Finding the biaxial strain in the (0001) plane that gives Al2O3 (R-3c) its target maximum zone-centre phonon frequency without LO shift

This memo tracks a search: for Al2O3 (R-3c), what biaxial strain in the (0001) plane brings the maximum zone-centre phonon frequency without LO shift to 747.13 cm⁻¹ within 3.00 cm⁻¹? Each run uses PBE in VASP 6.6.1. The choice is restricted to the settings we can actually run, which are -2, -1, 0, +1 and +2 %.

Our first run is at -1 %. It comes out at 734.01 cm⁻¹. That is too low, and one run does not show which way to move, so the second run goes at -2 %. It gives 748.96 cm⁻¹.

That is inside the tolerance, so the search stops here after two runs. Exactly 747.13 cm⁻¹ would fall at about -1.88 %, going by interpolation between the runs.